Aim of this experiment: find the share of Sc replaced by Ga that brings the lattice parameter a of Sc2O3 (R-3c) to 5.184 Å (tolerance 0.010 Å). Method: PBEsol, as implemented in GPAW. The runs can only be carried out at the following settings: 0, 25, 50, 75 and 100 %.

Run 1 is made at 100 %. Result: 5.049 Å. We started at the edge of the range of settings, and the value obtained there falls short of the target. This leaves only one side open. The second step therefore takes 75 %, and the calculation returns 5.113 Å. Drawing a straight line through the last two results, we expect the target near 47 %. The closest setting we can use is 50 %. It gives 5.189 Å. Since this value is within the tolerance, we stop here, after three runs.